Locating the biaxial strain in the (001) plane at which Zn2SeS (P-4m2) attains a given band gap

Using PBEsol in Quantum ESPRESSO, we determined the biaxial strain in the (001) plane required for the band gap of Zn2SeS (P-4m2) to equal 1.280 eV within 0.010 eV. Runs are available at 0, +1.5, +3 and +4.5 % and at no other settings.

The search started at 0 %, where the value obtained was 1.555 eV.

An extreme setting was used for the first run, and its value exceeded the target. The remaining candidates therefore all lay to one side of it. Moving to +1.5 % gave 1.496 eV.

As the shift was in the right sense but too small, the search continued to +3 %, where the value was 1.381 eV.

A linear estimate based on the last two runs places the target near +4.3 %. We therefore calculated at +4.5 %, the closest available setting, and obtained 1.276 eV.

With this value inside the tolerance, the search was concluded.